Picking one of the films that contain molybdenum to match a density of states near the Fermi level

The aim is to find, among 12 films that contain molybdenum, one with a density of states near the Fermi level of 0.30 states/eV per atom (tolerance 0.03 states/eV per atom). Each candidate is calculated in turn with r2SCAN in the unnamed code.

Known mean nearest-neighbour distances from earlier calculations, per candidate:

| candidate | crystal structure | film | mean nearest-neighbour distance (Å) |
|---|---|---|---|
| TaMoN(110) | P4/nmm | 8.7 Å | 2.148 |
| MoN(10-10) | P6_3/mmc | 5.0 Å | 2.075 |
| MoSiC2(11-20) | P3m1 | 6.2 Å | 1.873 |
| MoB4(110) | Immm | 12.6 Å | 1.835 |
| W5Mo2(100) | Fmmm | 7.9 Å | 2.564 |
| BaMo3Te3(0001) | P6_3/m | 11.4 Å | 2.817 |
| ZrMoN2(11-20) | P-6m2 | 7.4 Å | 2.105 |
| NbMo5(100) | P2/m | 5.5 Å | 2.521 |
| TiNb2Mo3(101) | P4/mmm | 12.0 Å | 2.667 |
| WMoSi2C4(11-20) | P3m1 | 6.2 Å | 1.873 |
| Al6CuIrMo(100) | I4mm | 8.0 Å | 2.487 |
| TaMoO4(100) | Cmmm | 13.9 Å | 1.968 |

Earlier results for films that contain molybdenum show that those with a larger mean nearest-neighbour distance mostly have a higher density of states near the Fermi level. That guides the choice here.

W5Mo2(100) first: 0.80 states/eV per atom.

Too high. Moving to a smaller mean nearest-neighbour distance, I ran TaMoO4(100) (mean nearest-neighbour distance 1.968 Å) and got 0.46 states/eV per atom.

Since the value is too high, a smaller mean nearest-neighbour distance is needed. MoSiC2(11-20), with 1.873 Å, gives 0.29 states/eV per atom.

That is close enough to 0.30 states/eV per atom to be within the tolerance, so this crystal is the one sought.